Worked exercise: finding the biaxial strain in the (001) plane that gives HfO2 (P2_1/c) a chosen minimum direct gap

Our target is a minimum direct gap of 4.060 eV for HfO2 (P2_1/c), with a tolerance of 0.004 eV. The quantity to vary is the biaxial strain in the (001) plane. Calculations are done with PBEsol in VASP 6.6.1. Only the settings -1.2, 0, +1.2 and +2.4 % are available for the calculations.

We begin at 0 %. The result is 4.040 eV.

We are below the target. To find the direction, we make a second run at -1.2 %. It yields 4.062 eV. This is within the tolerance. The search ends here.